Question: which of 15 crystals that contain lead has a maximum zone-centre phonon frequency without LO shift of 295.6 cm⁻¹, within 20.0 cm⁻¹? Method: SevenNet-0 in SevenNet 0.13.0, one candidate per run.

For all candidates, the mean atomic mass is known in advance. It is listed here.

| candidate | mean atomic mass (u) |
|---|---|
| ZrSnPb2O6 (Fm-3m) | 72.03 |
| Sr2SnPbO6 (Pmm2) | 59.71 |
| SrZr2PbO6 (I-42m) | 57.33 |
| Pb6Se5O (C2/m) | 137.84 |
| HfSnPb2O6 (I4mm) | 80.76 |
| ZrTi2PbO6 (P4/mmm) | 49.02 |
| GeSnPb6C6 (R3m) | 107.61 |
| BaSn2PbO6 (P4/mmm) | 67.79 |
| LaInPb (I4_1md) | 153.64 |
| Ca2PbH6 (P-3m1) | 32.60 |
| HfNbPb2O6 (P4/mmm) | 78.18 |
| HgPb5Se2S4 (P-6m2) | 126.90 |
| CdPbO3 (R-3) | 73.52 |
| Cu5Pb2O6 (P-31m) | 63.70 |
| Sr3PbF8 (Pm-3m) | 51.84 |

Within crystals that contain lead, the maximum zone-centre phonon frequency without LO shift is mostly lower where the mean atomic mass is higher. Earlier results show this trend. It guides which candidate comes next. First candidate: Sr3PbF8, with a maximum zone-centre phonon frequency without LO shift of 331.8 cm⁻¹. The result is above the target. The next candidate should have a higher mean atomic mass. Sr2SnPbO6, at 59.71 u, gives 662.1 cm⁻¹. The result for Sr2SnPbO6 moved away from the target, against the rule of thumb. The mean atomic mass is not all that counts. Because the result is too high, GeSnPb6C6 is calculated next, as its mean atomic mass of 107.61 u is higher. It gives 629.6 cm⁻¹. Above the target. The search turns to LaInPb, whose mean atomic mass is 153.64 u, a higher value. Its result is 142.2 cm⁻¹. Linear estimate from the last two results: mean atomic mass of about 139.15 u. Nearest remaining candidate: Pb6Se5O, at 137.84 u. Result: 281.9 cm⁻¹. This crystal is the one sought. The search ends.